# A crystal with a chosen maximum zone-centre phonon frequency without LO shift among crystals of three elements

This entry searches 11 crystals of three elements for a maximum zone-centre phonon frequency without LO shift of 194 cm⁻¹ within 20 cm⁻¹, calculating one candidate at a time by r2SCAN+D4 in the unnamed plane-wave code. I list the bulk modulus of each candidate as found in earlier calculations.

```
candidate	structure	bulk modulus (GPa)
CsSe2O6	Fd-3m	136.13
Ga3InAs4	P-43m	70.26
Al3BP4	P-43m	104.61
In3AsP2	I-4m2	66.47
Al4AsP3	Amm2	88.52
Li3SI	R3	27.50
K4Br3Cl	Im-3m	20.43
InCuSe2	P6_3/mmc	55.75
CuInS2	P6_3/mmc	69.06
In2SeS	P-3m1	27.27
Al3BN4	P-43m	235.45
```

Earlier results for crystals of three elements show that those with a higher bulk modulus mostly have a higher maximum zone-centre phonon frequency without LO shift, and I use this to guide the choice.

The first candidate is Li3SI, and its maximum zone-centre phonon frequency without LO shift comes out as 483 cm⁻¹. Too high. I therefore pick K4Br3Cl, whose bulk modulus is lower at 20.43 GPa, and obtain 132 cm⁻¹. To bring the value up I take In2SeS, whose bulk modulus of 27.27 GPa is higher. It yields 279 cm⁻¹. After three runs, I have not found a suitable crystal. The results and the search rule place the bulk modulus of the wanted crystal between 20.43 GPa and 27.27 GPa, and no candidate left untried lies in that interval. The nearest value I obtained was 132 cm⁻¹, for K4Br3Cl.